# Search over biaxial strain in the (0001) plane for a target volume per atom in YSc2In3N6 (P3m1)

To find the biaxial strain in the (0001) plane at which the volume per atom of YSc2In3N6 (P3m1) comes to 12.73 Å³ within 0.03 Å³, we ran PBEsol calculations in VASP. Calculations could be set up at -1, 0, +1 and +2 % and at no other settings.

The search began at +1 %. The result was 12.56 Å³.

Because stretching a crystal usually gives it more volume and the last result was too low, the next setting followed directly: +2 %. Its run gave 12.74 Å³.

With that, the target was met and the search was closed.